### Target band gap for GaAs (zinc blende) and the biaxial strain in the (001) plane that yields it

The band gap of GaAs (zinc blende) depends on the biaxial strain in the (001) plane. Which biaxial strain in the (001) plane gives 0.470 eV, within 0.006 eV? PBEsol calculations in VASP are used to find out. Runs are available only at -3, -2, -1 and 0 %.

Starting at 0 % gives 0.428 eV. The first run used the setting at the end of the range, and its value was too low. Only settings on one side remain. The next run uses −2 % and gives 0.509 eV. A straight line through the last two runs reaches the target at about −1.0 %. The nearest setting available is −1 %. It gives 0.471 eV. This meets the target of 0.470 eV. No further runs.